### A screen of crystals of space group C2/m by shear modulus

Calculations with LDA, run in SIESTA 5.4.2, are made one candidate at a time to find which of 10 crystals of space group C2/m reaches a shear modulus of 74.83 GPa, within 3.00 GPa.

Below, the mean nearest-neighbour distance of each candidate is given as found in earlier calculations.

| candidate | mean nearest-neighbour distance (Å) |
|---|---|
| Sr2ZrSnO6 | 2.14 |
| W2Te3Se | 2.63 |
| PtSnS4 | 2.42 |
| NiCu7 | 2.46 |
| Te | 3.16 |
| TiNbMo2 | 2.69 |
| ZnNiPt2 | 2.60 |
| BiSbSe3 | 2.74 |
| Mg2SiGeO6 | 1.87 |
| In2SeS | 2.60 |

For crystals of space group C2/m, earlier results suggest that the mean nearest-neighbour distance and the shear modulus tend to move in opposite directions. Candidates with a larger mean nearest-neighbour distance are therefore expected to have a lower shear modulus. The search begins with Mg2SiGeO6. Its shear modulus is 109.40 GPa. Since the value is too high, we turn to Sr2ZrSnO6, with a larger mean nearest-neighbour distance of 2.14 Å. The result is 73.65 GPa. This is the crystal that was sought, and no further candidates need to be checked.